This section follows a search for the strain along [110] under uniaxial stress that brings the band gap of SiCO4 (I4_1md) to 6.569 eV, with a tolerance of 0.008 eV, based on mBJ runs in VASP 6.6.1. Before these calculations, all structures were relaxed with r2SCAN. Runs are available at -2.4, -1.2, 0, +1.2 and +2.4 % and at no other settings, which means the setting in question can only be one of these.

The first run, at 0 %, gives 6.671 eV. Since the value is too high and one run cannot indicate the direction, a second calculation is carried out at -2.4 %, with a result of 6.734 eV.

Since the result moved away from the target, the search turns to the other side, at +2.4 %, where the value is 6.567 eV. This lies within the tolerance, so the search ends here after three runs.